At what biaxial strain in the (110) plane does Cs2RbF3 (I4/mmm) have a mean nearest-neighbour distance of 2.8943 Å, within 0.0030 Å? This is determined by calculation, using PBE in CP2K. Runs are limited to -1.2, 0, +1.2 and +2.4 %, and no intermediate settings are available.

The first run, at 0 %, gives 2.9204 Å. Because stretching a crystal usually moves its atoms apart, a value that is too high points towards -1.2 %. That setting is run next and yields 2.8923 Å. The value falls within tolerance, which concludes the search after two runs. For exactly 2.8943 Å, interpolation between the runs gives a setting of about -1.11 %.